# Finding the strain along [001] under uniaxial stress that gives AlIn5P6 (P-4m2) a target minimum direct gap

This search asks at which strain along [001] under uniaxial stress the minimum direct gap of AlIn5P6 (P-4m2) reaches 0.66 eV, within 0.01 eV. PBE calculations in VASP answer it. For this question, the data set offers runs at -2.4, -1.2, 0, +1.2 and +2.4 % and nowhere else.

The search begins at 0 %, which gives 0.76 eV. That is too high, and one run does not show which way to go, so a second run follows at +1.2 %. It gives 0.71 eV.

From a linear estimate through the last two points, the target lies near +2.4 %. We take +2.4 %, the nearest setting, and get 0.66 eV. The target, 0.66 eV, is reached within the tolerance, and the search stops.